## Picking one of the crystals of space group R32 by its minimum direct gap

Among 14 crystals of space group R32, which one reaches a minimum direct gap of 3.87 eV, within 0.10 eV? We calculate the minimum direct gap with PBEsol in VASP 6.6.1, candidate by candidate. Previous calculations already give one property for each candidate. That property is the formation energy. The table shows it.

| candidate | formation energy (eV/atom) |
|---|---|
| CaTiCo2O6 | -1.949 |
| LaYSc2O6 | -3.589 |
| Sc2SnPbO6 | -2.375 |
| CsBe2BO3F2 | -2.888 |
| LaIn2BiO6 | -1.966 |
| YScAl2O6 | -3.363 |
| NaP2HO6 | -1.400 |
| Lu2YAlO6 | -3.348 |
| AlGaS3 | -0.830 |
| CaSc2ZrO6 | -3.351 |
| SrLa2TiO6 | -3.029 |
| GaIn3O6 | -1.715 |
| ZnSiO3 | -2.176 |
| Al2PbB2O7 | -2.532 |

Among crystals of space group R32, a higher formation energy mostly goes with a smaller minimum direct gap. Earlier results show this. It guides which candidate to try next.

We start with Lu2YAlO6. The result is 3.15 eV. The result is too low. LaYSc2O6 has a lower formation energy, namely -3.589 eV/atom. It comes out at 3.91 eV. That crystal meets the target of 3.87 eV. The search ends after two runs.